Calculations with PBE in VASP were used to find the pressure giving MgCu2SnS4 (P-3m1) a volume per atom of 21.29 Å³, within 0.10 Å³. No runs were possible between or beyond the listed settings, which were 0, 2, 4 and 6 GPa.

The search began at 0 GPa, which gave 23.25 Å³. The next setting, 2 GPa, was chosen on the side indicated by the fact that pressure lowers the volume per atom, as the value so far was too high. It gave 22.12 Å³.

From the last two runs, a linear estimate pointed to about 3.5 GPa. At 4 GPa, the nearest setting available, the result was 21.22 Å³. This was within the tolerance, and the search ended after three runs.